**Searching among crystals of space group P4/nmm for a given longitudinal speed of sound**

Using r2SCAN in VASP 6.6.1, we calculate the longitudinal speed of sound of one candidate after another from 11 crystals of space group P4/nmm until one comes within 0.100 km/s of 5.942 km/s.

Previous calculations provide the volume per atom of each candidate, and the table below gathers them together.

```
candidate  volume per atom (Å³)
ThSbTe                     30.3
ThBrN                      22.3
CsMgBi                     38.6
ZrSiSe                     18.6
RbMgBi                     35.9
SrMgSi                     25.8
BaMgSi                     28.2
CoSiGe                     13.5
ThNCl                      19.5
KMgBi                      33.6
KMgSb                      32.0
```

The choice is guided by earlier results for crystals of space group P4/nmm, in which those with a larger volume per atom mostly have a lower longitudinal speed of sound.

1. For the first candidate, KMgSb, the longitudinal speed of sound comes out at 3.819 km/s.
2. That is too low, so the next candidate is a crystal with a smaller volume per atom: ZrSiSe, whose volume per atom is 18.6 Å³. It gives 5.178 km/s.
3. Since the value falls short of the target, the next candidate should have a smaller volume per atom. This is CoSiGe, at 13.5 Å³, which yields 5.897 km/s.

Since this agrees with 5.942 km/s, the crystal sought has been found, after three runs.